Selecting from crystals of space group Cmmm that contain nitrogen by Young's modulus

The question is which of 9 crystals of space group Cmmm that contain nitrogen has a Young's modulus of 336.4 GPa to within 4.0 GPa. The Young's modulus is obtained candidate by candidate from PBEsol calculations in Quantum ESPRESSO 7.5. Earlier calculations provide the mean nearest-neighbour distance for each of the candidates, which we collect in the table below.

| candidate | mean nearest-neighbour distance (Å) |
|---|---|
| YAlIn2N4 | 2.20 |
| Sc3AlN4 | 2.17 |
| YAl3N4 | 2.08 |
| Y3GaN4 | 2.30 |
| Sc2AlInN4 | 2.16 |
| ScAlIn2N4 | 2.18 |
| YSc2InN4 | 2.30 |
| Y3InN4 | 2.38 |
| Sc3InN4 | 2.23 |

For crystals of space group Cmmm that contain nitrogen, earlier results indicate that the mean nearest-neighbour distance and the Young's modulus mostly move in opposite directions, with a larger mean nearest-neighbour distance going with a lower Young's modulus. We let this guide the search.

We start with Sc3AlN4 and obtain a Young's modulus of 387.8 GPa.

Since the result is above the target, we turn to a crystal with a larger mean nearest-neighbour distance, namely Sc3InN4 (2.23 Å). It gives 336.2 GPa.

This crystal satisfies the target of 336.4 GPa, which ends the search.